# Searching over pressure for a target lattice parameter c in W6Mo (C2/m)

The aim here is to find the pressure that gives W6Mo (C2/m) a lattice parameter c of 2.722 Å, within 0.002 Å. I ran the calculations with PET-MAD-S 1.6 in UPET. The available settings are 0, 3, 6 and 12 GPa. No runs are possible between or beyond these values.

I started at 0 GPa, which gave 2.746 Å.

The value so far is too high. Since pressure usually shortens the lattice parameters, I moved to 6 GPa, which gave 2.722 Å. Since this lies within the tolerance, no further runs were needed. The search took two runs in total.